Question: at which strain along [001] under uniaxial stress does the volume per atom of Nb2O5 (Cmmm) reach 13.78 Å³, within 0.02 Å³? We answer it with calculations using PET-OMAD-S in UPET 0.3.1. The available settings are -1, 0, +1 and +2 %. There are no runs at any other setting.

The first calculation, at +2 %, yields 14.01 Å³. The value so far is too high. Since stretching a crystal usually gives it more volume, the next setting to try is 0 %, on the side that this points to. It gives 13.77 Å³. That is within the tolerance, so the search stops here.